We searched 12 crystals of three elements for a crystal whose band gap equals 0.723 eV to within 0.100 eV, calculating one candidate at a time with PBEsol+U in Quantum ESPRESSO. For all candidates, the mean atomic mass had been determined previously. The values are listed below.

| candidate | structure | mean atomic mass (u) |
|---|---|---|
| HfTiO4 | I-4m2 | 48.39 |
| FeRuSe4 | P2/m | 78.80 |
| MgTiO3 | R3m | 24.03 |
| Mg4ZnO5 | I4/m | 24.26 |
| Zn3CdSe4 | P-4m2 | 78.05 |
| MgCd2O3 | P-3m1 | 49.52 |
| ZnCd3Te4 | P-43m | 114.13 |
| FeRuTe4 | P2/m | 111.22 |
| Cd4Se3S | P-43m | 89.83 |
| MgZn2O3 | P-3m1 | 33.84 |
| TiZnF6 | R-3 | 28.40 |
| PbTiO3 | R3m | 60.61 |

Earlier results for crystals of three elements showed that those with a higher mean atomic mass mostly had a smaller band gap. This guided the choice of candidates. The first candidate was HfTiO4, for which the band gap came out as 2.636 eV. Since the value exceeded the target, the next candidate had a higher mean atomic mass. This was Cd4Se3S (89.83 u), which gave 0.547 eV. From the last two results, a straight line indicated a mean atomic mass of about 86.34 u. Of the crystals not yet calculated, FeRuSe4 (78.80 u) was closest and gave 0.639 eV. With this result, the crystal that was looked for had been found.